We look for the pressure at which the minimum direct gap of CuI (zinc blende) equals 1.51 eV, allowing a tolerance of 0.02 eV. The answer comes from calculations with PBE in Quantum ESPRESSO 7.5. For this question, results exist at 0, 2, 4 and 8 GPa only.

At 0 GPa, the starting point, the result is 1.10 eV. Run one used an extreme setting and fell short of the target. With only one direction left to try, 2 GPa came next and gave 1.22 eV. A straight line through the last two runs reaches the target at about 6.8 GPa. The nearest available setting is 8 GPa, which gives 1.50 eV. The value is within the tolerance, which completes the search after three runs.